The lattice parameter a of Ga2AsP (Pm) is to be brought to 6.9014 Å, within 0.0200 Å, by a suitable choice of share of As replaced by Sb. The calculations use MACE-MPA-0 in MACE. Runs are possible at 0, 33.3, 66.7 and 100 %, and not at any setting in between.

At 33.3 %, the first run yields 7.0067 Å. This is too high. With only one run, the direction is not yet known, so a second run is made at 0 %. It gives 6.8883 Å. This is close enough to the target to fall within the tolerance, and the search finishes with two runs. Between the runs, the value would equal 6.9014 Å at roughly 3.7 %.